# Picking a crystal from crystals of three elements by its maximum zone-centre phonon frequency without LO shift

In this example we had 16 crystals of three elements and wanted to find one with a maximum zone-centre phonon frequency without LO shift of 159.89 cm⁻¹, within 20.00 cm⁻¹. We calculated the maximum zone-centre phonon frequency without LO shift with PET-OMat-S in UPET, one candidate at a time.

We began by looking up the bulk modulus of each candidate, which earlier calculations had already provided. These values are collected here.

| candidate | bulk modulus (GPa) |
|---|---|
| Al2Co5Cu (P3m1) | 154.2 |
| Al8SbP7 (Cm) | 75.4 |
| K4SeS (R-3m) | 18.0 |
| Sc3HfCu8 (R3m) | 108.1 |
| LaScO3 (P-6m2) | 107.8 |
| Ti3Rh2Mo (P4/mmm) | 177.9 |
| CeZrNi4 (F-43m) | 130.5 |
| Ta3NbP4 (Pmm2) | 196.3 |
| AlCo2Cu (P3m1) | 146.2 |
| Zr4TiN5 (C2/m) | 232.6 |
| Ti3TaC2 (P6_3/mmc) | 170.2 |
| FeRe3Si4 (R3) | 225.6 |
| LaCd2Ge2 (P-3m1) | 55.5 |
| CoNi3B4 (Pm) | 267.2 |
| ZrVC2 (P-6m2) | 189.8 |
| Ta2NbMo3 (P4/mmm) | 218.3 |

Our choice was guided by earlier results for crystals of three elements. In those, a higher bulk modulus had mostly come with a higher maximum zone-centre phonon frequency without LO shift.

Our first calculation was for CoNi3B4, which gave 754.64 cm⁻¹. We were above the target. Following the rule of thumb, we tried LaCd2Ge2, whose bulk modulus of 55.5 GPa is lower. The result was 168.55 cm⁻¹. This was the crystal we had been looking for, so the search stopped here.